Target: a volume per atom of 10.8 Å³ for AlFe3 (Fm-3m), to within 0.1 Å³, by varying the pressure. Calculations were done with PET-OMat-S in UPET. We can carry out calculations at 0, 2.5, 5 and 10 GPa, and at no other settings.

At 0 GPa the result is 11.7 Å³.

So far the result is too high, and pressure lowers the volume per atom. That points to 5 GPa, which gives 11.2 Å³.

Linearly, the target should lie near 9.0 GPa. The closest setting available is 10 GPa, and it gives 10.8 Å³.

This is close enough to 10.8 Å³, and the search ends after three runs.